Looking through crystals that contain sulfur for a suitable effective electron mass

This part looks for a crystal among 11 crystals that contain sulfur whose effective electron mass is 0.182 mₑ, with a tolerance of 0.010 mₑ. Candidates are calculated one after the other with GLLB-SC, using GPAW 26.7.0. The crystal structures used here had been relaxed beforehand with a different method, r2SCAN. The following table shows the band gap of the candidates, which is known from earlier calculations.

| candidate | structure | band gap (eV) |
|---|---|---|
| CaZnHgS3 | P3m1 | 1.8 |
| Zn4TeSe2S | P3m1 | 1.0 |
| Cd6Te3Se2S | P3m1 | 0.7 |
| Ga2TeSeS | Cc | 3.1 |
| YTlS2 | R-3m | 2.8 |
| AlGaS3 | Cc | 4.1 |
| ZnAlGaS4 | I-4 | 4.8 |
| BeCdSeS | Pmm2 | 2.8 |
| ZnBe5Cd3Hg3S12 | P31m | 1.9 |
| MgCd5SeS5 | Cm | 2.5 |
| Zn2Cd2TeSe2S | Pmm2 | 1.4 |

Among crystals that contain sulfur, a larger band gap has mostly been found together with a larger effective electron mass in earlier results, so this helped decide which candidate to try next. The first candidate is YTlS2, and its effective electron mass comes out as 0.962 mₑ. Since the result is above the target, a crystal with a smaller band gap is chosen next. This is Zn4TeSe2S, whose band gap is 1.0 eV, and it gives 0.139 mₑ. The last two results give a straight line. The target lies at a band gap of about 1.1 eV. Of the candidates left, Zn2Cd2TeSe2S is closest (1.4 eV). It gives 0.113 mₑ. The result for Zn2Cd2TeSe2S does not follow the rule of thumb and lies further from the target. This means that other things besides the band gap play a part, and the search goes on. Since the result is below the target, a crystal with a larger band gap is chosen next. This is ZnBe5Cd3Hg3S12, whose band gap is 1.9 eV, and it gives 0.228 mₑ. A straight line through the two latest results points to a band gap near 1.7 eV. The remaining candidate closest to this is CaZnHgS3 (1.8 eV). The calculation yields 0.178 mₑ. Since this lies within the tolerance, this crystal is the one being searched for.